At which biaxial strain in the (111) plane does the band gap of MgO (rock salt) reach 4.3 eV, within 0.1 eV? Calculations with PBE in FLEUR are used to find out. The geometries come from an earlier relaxation with PBEsol. The available settings are limited to -1, 0, +1 and +2 %.

The search opens with a run at 0 %. The result is 4.8 eV.

The value is too high so far. One run is not enough to tell which direction helps, so we try +1 % next, which gives 4.5 eV.

A linear estimate from the last two runs points to about +1.7 %. The closest setting we can use is +2 %, and it gives 4.3 eV.

This result is within tolerance, and the search is done.